# Which of the crystals that contain silicon has the band gap we are after?

Among 14 crystals that contain silicon, we calculate the band gap of one candidate at a time with LDA in Quantum ESPRESSO 7.5, looking for one within 0.20 eV of 5.56 eV. These calculations start from structures that had already been relaxed with another method, r2SCAN.

To guide the search, the mean atomic mass of each candidate is listed below:

```json
[
  {"candidate": "SnSiO4", "structure": "P2_1/c", "mean atomic mass (u)": 35},
  {"candidate": "Si7Sn", "structure": "P-4m2", "mean atomic mass (u)": 39},
  {"candidate": "SiO2", "structure": "rutile", "mean atomic mass (u)": 20},
  {"candidate": "Si11Sn", "structure": "P3m1", "mean atomic mass (u)": 36},
  {"candidate": "SiO2", "structure": "P3_221", "mean atomic mass (u)": 20},
  {"candidate": "SiO2", "structure": "C2/m", "mean atomic mass (u)": 20},
  {"candidate": "LiInSi2O6", "structure": "C2/c", "mean atomic mass (u)": 27},
  {"candidate": "Hf2SiGeO8", "structure": "I-4", "mean atomic mass (u)": 49},
  {"candidate": "CoNi4Si10", "structure": "I4/m", "mean atomic mass (u)": 38},
  {"candidate": "Si7Sn3", "structure": "I-4m2", "mean atomic mass (u)": 55},
  {"candidate": "Hf3SiO8", "structure": "Immm", "mean atomic mass (u)": 58},
  {"candidate": "AuSi2N3", "structure": "Cmc2_1", "mean atomic mass (u)": 49},
  {"candidate": "TaMo2Si5Ge", "structure": "Cm", "mean atomic mass (u)": 65},
  {"candidate": "PdPtSiGe", "structure": "Pm", "mean atomic mass (u)": 101}
]
```

The choice is guided by a pattern seen earlier in crystals that contain silicon. Those whose mean atomic mass is higher mostly have a smaller band gap.

First up is Hf2SiGeO8, and its band gap is 4.53 eV. Since the value falls short, we look for a lower mean atomic mass and choose CoNi4Si10, with 38 u. Its result is 0.00 eV. The result for CoNi4Si10 moved away from the target, against the rule of thumb, so the mean atomic mass is not all that counts. The search goes on. Since the value falls short, we look for a lower mean atomic mass and choose SiO2 (rutile), with 20 u. Its result is 5.55 eV. That settles it: this crystal is the one we were after.